## Which of the films with (001) faces reaches the wanted ionisation energy?

Which of 12 films with (001) faces has an ionisation energy of 8.398 eV, within 0.100 eV? We calculate the ionisation energy one candidate at a time with r2SCAN in VASP 6.6.1. A relaxation with PBEsol provides the crystal structures for these calculations. For each candidate, we already know the band gap from previous calculations. The table collects these values.

| candidate | crystal structure | film | band gap (eV) |
|---|---|---|---|
| GaN(001) | rock salt | 8.4 Å | 0.7 |
| TiO2(001) | Pbcn | 9.8 Å | 2.9 |
| ScN(001) | rock salt | 11.2 Å | 0.3 |
| SiGe2H(001) | – | 10 Å, H-capped, H at the surface | 1.2 |
| Li3Ag2Br5(001) | – | 14 Å, Ag at the surface | 1.7 |
| LiInO2(001) | I4_1/amd | 9.3 Å | 1.6 |
| Na4SnS4(001) | P-42_1c | 10.4 Å | 2.6 |
| SiO2(001) | P4_12_12 | 8.8 Å | 4.2 |
| Ba2CuP2O8(001) | – | 13 Å, O at the surface | 1.4 |
| Hf2SO3(001) | – | 10 Å, S at the surface | 3.1 |
| SnTe(001) | rock salt | 18.9 Å | 0.4 |
| LiGaO2(001) | I4_1/amd | 10.7 Å | 2.2 |

The choice of candidates follows earlier results for films with (001) faces, in which those with a larger band gap mostly show a higher ionisation energy.

First comes LiInO2(001), with a result of 5.353 eV. The value falls short, and SiO2(001) (band gap 4.2 eV, which is larger) comes next, giving 8.396 eV. This is the crystal we look for, and no further candidates are needed.